Among 11 silver-doped crystals, the aim is one with a change in volume per atom of −0.9 %, within 0.2 %. Candidates are calculated one after another with PBE in VASP 6.6.1. The distance to the site's neighbours for each candidate, from earlier calculations:

| candidate | crystal structure | defect | mean distance to neighbours (Å) |
|---|---|---|---|
| Cu3Sn2Bi | P-3m1 | Ag-doped, cell of 36 atoms | 2.7279 |
| HfGeO4 | Cmmm | Ag-doped, cell of 24 atoms | 2.1307 |
| Nb3Pb | Pm-3n | Ag-doped, cell of 32 atoms | 2.9537 |
| NaFeO2 | C2/m | Ag-doped, cell of 32 atoms | 2.4512 |
| CdO | zinc blende | Ag-doped, cell of 32 atoms | 2.2581 |
| LiIn2Ru | Heusler | Ag-doped, cell of 32 atoms | 2.8033 |
| YNi2Si2 | I4/mmm | Ag-doped, cell of 25 atoms | 2.4723 |
| ScNi2 | cubic Laves | Ag-doped, cell of 24 atoms | 2.5476 |
| MgZnO2 | P3m1 | Ag-doped, cell of 36 atoms | 2.2367 |
| Au2Bi | cubic Laves | Ag-doped, cell of 24 atoms | 3.3264 |
| KBi2 | cubic Laves | Ag-doped, cell of 24 atoms | 3.2225 |

The choice of candidates rests on earlier results for silver-doped crystals: those with a larger distance to the site's neighbours mostly have a smaller change in volume per atom.

1. For Ag-doped Au2Bi, the first candidate, the result is −1.5 %.
2. Since the value is too low, the next choice is Ag-doped KBi2, whose distance to the site's neighbours is smaller at 3.2225 Å. The result is −2.1 %.
3. Against the rule of thumb, Ag-doped KBi2 moved the value away from the target. The distance to the site's neighbours evidently does not decide alone. I continued from there. Since the value is too low, the next choice is Ag-doped Nb3Pb, whose distance to the site's neighbours is smaller at 2.9537 Å. The result is −0.9 %.

So this crystal is the one that was wanted, and no further candidates need to be checked.